Search over the biaxial strain in the (100) plane for a target minimum direct gap in HfTi3O8 (Cmmm)

At which biaxial strain in the (100) plane does HfTi3O8 (Cmmm) attain a minimum direct gap of 2.203 eV (tolerance 0.010 eV)? This is addressed with PBEsol calculations performed in GPAW. Calculations are available only at the following settings: -3, -1.5, 0, +1.5 and +3 %.

The first setting, 0 %, yields 2.097 eV. Too low. To determine the trend, a second run is made at -1.5 %, yielding 2.148 eV.

From a straight line through the last two runs, the target lies at about -3.1 %. The run at -3 %, the closest available setting, gives 2.204 eV. As this is within tolerance of the target value, no further runs are needed.